We searched among 12 crystals of space group C2/m for one with an effective hole mass of 0.384 mₑ, within 0.040 mₑ, calculating the effective hole mass of one candidate at a time with PBE+D3(BJ) in the unnamed plane-wave code. The table below lists the band gap of each candidate, taken from earlier calculations.

| candidate | band gap (eV) |
|---|---|
| Ti2Cd2P3Cl3 | 0.3 |
| MgCdH4O4 | 2.5 |
| ZrHf2Se2S4 | 0.5 |
| CaMg3Cl8 | 5.3 |
| CdHgCl4 | 2.3 |
| HfSn3Se2S6 | 0.4 |
| ZrHf2S6 | 0.8 |
| Ti3Br4Cl2F6 | 0.7 |
| As2Se3 | 0.5 |
| MgCdCl4 | 3.9 |
| HfPt3S8 | 0.8 |
| NbSe2Br2 | 0.6 |

Among crystals of space group C2/m, earlier results showed that the effective hole mass was mostly larger where the band gap was larger. The search followed this trend. We began with CdHgCl4 and obtained 1.284 mₑ. Being too high, the result led to the choice of HfSn3Se2S6, a crystal with a smaller band gap of 0.4 eV, which yielded 0.389 mₑ. With the value inside the tolerance around the target of 0.384 mₑ, this crystal was the answer, found after two runs.